For 12 crystals that contain aluminium, the minimum direct gap is not yet known. The crystal that reaches 4.7 eV, within 0.1 eV, is located by calculating the candidates successively with PBE0@PBE in GPAW 26.7.0. Before these calculations, the structures were relaxed with a different method, PBEsol. Known in advance for all candidates is the mean atomic mass, as listed here:

| candidate | structure | mean atomic mass (u) |
|---|---|---|
| Li2AlInS4 | I-4 | 35.5 |
| AlAgPt3O8 | R3m | 65.2 |
| Al3SbAs2 | P3m1 | 58.8 |
| LuAlN2 | P4/mmm | 57.5 |
| Al2GaP3 | Imm2 | 36.1 |
| AlGaB2N4 | P3m1 | 21.8 |
| Al2InSb3 | P3m1 | 89.0 |
| AlGa5Sb6 | P3m1 | 92.2 |
| AlGa2AsP2 | P3m1 | 50.5 |
| AlIn3O6 | R3 | 46.7 |
| InAlSb2 | Cm | 96.3 |
| Al2GaP3 | C222 | 36.1 |

The choice follows a trend seen in earlier results for crystals that contain aluminium, in which a higher mean atomic mass mostly goes with a smaller minimum direct gap. The first calculation concerns LuAlN2, and the result is 2.6 eV. The value lies below the target. The search therefore turns to AlGaB2N4, whose mean atomic mass of 21.8 u is lower, and obtains 5.9 eV. The last two results, joined by a straight line, suggest a mean atomic mass of about 34.8 u. Among the candidates not yet calculated, Li2AlInS4 (35.5 u) is closest. It gives 4.7 eV. With 4.7 eV, Li2AlInS4 reaches the target after three runs.